To find which of 9 crystals of space group Fm-3m that contain chlorine has a mean nearest-neighbour distance of 2.784 Å within 0.010 Å, candidates are calculated one at a time with PBE in Quantum ESPRESSO 7.5.

The table below gives the mean atomic mass of every candidate, which is known in advance.

| candidate | mean atomic mass (u) |
|---|---|
| Na2LiScCl6 | 31.06 |
| NaSr2ClO6 | 32.97 |
| Cs2NaInCl6 | 61.63 |
| K2PtCl6 | 54.00 |
| Cs2ScAgCl6 | 63.13 |
| Cs2NaLaCl6 | 64.04 |
| Na2YAuCl6 | 54.46 |
| Rb2SnCl6 | 55.82 |
| Cs2PbCl6 | 76.19 |

In earlier results for crystals of space group Fm-3m that contain chlorine, mean atomic mass and mean nearest-neighbour distance have mostly risen together, a higher mean atomic mass going with a larger mean nearest-neighbour distance. This helps decide which candidate to try.

The search starts with NaSr2ClO6, whose mean nearest-neighbour distance comes out as 1.969 Å. Since the value is too low, the search turns to a higher mean atomic mass, choosing Cs2PbCl6 (76.19 u). It gives 2.854 Å. That is too high, so a crystal with a lower mean atomic mass comes next: Cs2ScAgCl6, whose mean atomic mass is 63.13 u. It gives 2.786 Å. The result for Cs2ScAgCl6, 2.786 Å, meets the target, ending the search after three runs.